A search was made for the share of Se replaced by S at which the mean nearest-neighbour distance of InCuSe2 (I-42d) equals 2.3586 Å to within 0.0050 Å, using r2SCAN as implemented in the unnamed plane-wave code. Only the settings 0, 25, 50, 75 and 100 % can be examined, as the runs are restricted to these values.

The value obtained at 75 %, the starting point, is 2.3680 Å. The value is too high, but the direction of the required change is not yet known. A calculation at 50 % gives 2.3801 Å. Drawing a straight line through the last two points suggests a setting of about 94 %. The calculation at 100 %, the nearest possible value, gives 2.3558 Å. This lies within the tolerance, and the search ended there.